### Locating a crystal with a given minimum direct gap among crystals of space group R3m

The task is to find, among 11 crystals of space group R3m, one with a minimum direct gap of 0.60 eV within 0.08 eV. Candidates are calculated one after another using PW91 in FLEUR MaX-R8.1. Structural relaxation was done beforehand, with PBE+D3(BJ).

We already know the mean atomic mass of all the candidates. The values are listed below.

| candidate | mean atomic mass (u) |
|---|---|
| MoSeS | 69.0 |
| NaAsNF | 32.7 |
| SiGeN2 | 32.2 |
| ScBiTe2S | 108.2 |
| BiSbTe2S | 123.6 |
| WSeS | 98.3 |
| Sb2Te2Se | 115.5 |
| LiAsNF | 28.7 |
| Bi2Te2S | 141.0 |
| AgAsNF | 53.9 |
| Bi2TeSeS | 131.3 |

Among crystals of space group R3m, a higher mean atomic mass has mostly gone with a smaller minimum direct gap in earlier results. This helps us decide which candidate to try. Our first candidate, LiAsNF, gives 2.45 eV. Since the value is too high, we try Sb2Te2Se, whose mean atomic mass is higher at 115.5 u. The result is 0.21 eV. A straight line through the last two results puts the target at a mean atomic mass of about 100.4 u. Of the remaining candidates, WSeS comes nearest (98.3 u), and it gives 1.82 eV. The last two results, joined by a straight line, point to a mean atomic mass near 111.3 u. We therefore try ScBiTe2S (108.2 u), the nearest remaining candidate, and obtain 0.59 eV. The target of 0.60 eV is met within the tolerance, so this is the crystal we wanted.